**Search over uniaxial strain along z for a prescribed volume per atom in Rh (fcc)**

The aim is to find the uniaxial strain along z at which the volume per atom of Rh (fcc) equals 13.90 Å³ to within 0.01 Å³. Calculations were performed with PBEsol in the unnamed code. Within this data set, the setting takes the values -2.5, -2, -1.5, -1, -0.5, 0, +1, +1.5, +2, +2.5 and +3 % only.

Starting at 0 %, the calculation gives 13.52 Å³. It is known that stretching a crystal usually gives it more volume. As the value so far is too low, the next run used +2 % and yielded 13.79 Å³. A straight line through the last two runs reaches the target at about +2.81 %. The nearest available setting is +3 %, which gives 13.93 Å³. Since the results at +2 % and +3 % bracket the target, +2.5 % was chosen next. It gives 13.86 Å³. The search ends without a setting within the tolerance. The target of 13.90 Å³ falls between the results at +2.5 % and +3 %, which are neighbours. Of these, +3 % comes closest with 13.93 Å³. A linear estimate puts the target at about +2.79 %.